Finding a wanted shear modulus among crystals of two elements

Which of 14 crystals of two elements has a shear modulus of 13.3 GPa, within 3.0 GPa? To answer this, the shear modulus is computed with PET-OMat-S, using UPET, for one candidate at a time. For each candidate, the mean nearest-neighbour distance has already been calculated. These values are given in the table that follows.

| candidate | structure | mean nearest-neighbour distance (Å) |
|---|---|---|
| In2Ni | P4/mmm | 2.70 |
| NiPd | I4_1/amd | 2.63 |
| AgMo | P2_1/m | 2.66 |
| ScNi2 | cubic Laves | 2.58 |
| Si7Pb | Pm | 2.40 |
| MnRu3 | P4/mmm | 2.62 |
| MnZn | CsCl type | 2.61 |
| Ni7Pd | C2/m | 2.48 |
| Ge5Pb3 | Pmm2 | 2.63 |
| FeAg3 | Pmm2 | 2.81 |
| InN | wurtzite | 2.18 |
| CdTe | zinc blende | 2.87 |
| RuSi | P2_13 | 2.38 |
| TaRh | P4/nmm | 2.63 |

Earlier results for crystals of two elements show that those with a larger mean nearest-neighbour distance mostly have a lower shear modulus. This guides the choice of candidates.

The first calculation is made for TaRh and yields 57.1 GPa.

The value exceeds the target. The next choice is CdTe, which has a larger mean nearest-neighbour distance of 2.87 Å, and the calculation gives 12.7 GPa.

That result is within the tolerance, so this is the crystal that was sought.